### Finding the share of Ti replaced by V that gives Ti2N (rutile) a chosen lattice parameter a

For Ti2N (rutile), which share of Ti replaced by V gives a lattice parameter a of 4.8345 Å? Within 0.0040 Å is close enough. Calculations with HSE12 in the unnamed plane-wave code will tell. Only a fixed set of settings is allowed: 0, 6.25, 12.5 and 25 %.

Run one, at 6.25 %, returns 4.8860 Å.
The value is above the target. To find out which way to move, we add a run at 0 %. This gives 4.9027 Å.
Fit a straight line to the last two points. It meets the target at about 25.5 %. So the next run is at 25 %, the nearest setting, and gives 4.8320 Å.
This is within the tolerance, so the search ends.